At which pressure does the maximum zone-centre phonon frequency without LO shift of GaCuSe2 (I-42d) reach 268.8 cm⁻¹? We allow a tolerance of 2.0 cm⁻¹ and find the answer with PBEsol calculations in GPAW. Before we look for an answer, keep in mind that calculations can only be run at a fixed set of settings, namely 0, 2, 4 and 6 GPa.

The search starts at 0 GPa, where the result is 249.2 cm⁻¹. With 2 GPa, the next run gives 260.0 cm⁻¹. We chose this setting because the first run, made at one end of the range, gave a value that was too low, which leaves only the settings on one side. The last two runs define a straight line, and that line reaches the target near 3.6 GPa. The closest setting on offer is 4 GPa. It gives 270.1 cm⁻¹. This is within the tolerance, so we stop. In total the search needed three runs.